At what biaxial strain in the (100) plane does Te6H2C7 (P-1) have a strain normal to the plane of 0.79 %, within 0.08 %? Calculations with rVV10 in the unnamed plane-wave code answer this. Runs exist for -1, -0.5, +0.5 and +1 % only.

A first calculation at +0.5 % returns -0.48 %. The value so far is too low. Since a crystal that is stretched in a plane usually gets thinner across it, the next setting is -1 %, on the side this points to. It gives 0.83 %. With that, the result lies within the tolerance, and the search stops after two runs. Interpolation between the runs places an exact 0.79 % at roughly -0.954 %.